**The density of NiPd2PtSi4 (Pm) as a function of biaxial strain in the (001) plane**

At which biaxial strain in the (001) plane does NiPd2PtSi4 (Pm) reach a density of 8.47 g/cm³, within 0.01 g/cm³? We answer this with PBEsol calculations in VASP 6.6.1. The available settings are -1.5, -0.75, 0, +0.75 and +1.5 %, and runs are limited to these.

First, at -1.5 %: 8.71 g/cm³. It is known that stretching a crystal usually lowers its density. As the current value is too high, the search moves to 0 % and obtains 8.59 g/cm³. Next, a linear estimate: about +1.50 %. The nearest available setting is +1.5 %, and it gives 8.47 g/cm³. This lies within the tolerance of the target, so the search ends after three runs.